Search over the biaxial strain in the (001) plane for a target volume per atom of BAs (zinc blende)

Calculations with PBEsol in Quantum ESPRESSO are used to find the biaxial strain in the (001) plane at which BAs (zinc blende) has a volume per atom of 13.87 Å³, to within 0.02 Å³. Calculations are available for 0, +0.75, +1.5 and +2.25 % only.

The search is started at +2.25 %, which gives 14.01 Å³.

It is known that stretching a crystal usually gives it more volume. As the current value is too high, +1.5 % is run next and gives 13.86 Å³. With this, the tolerance is satisfied. In total, two runs were made.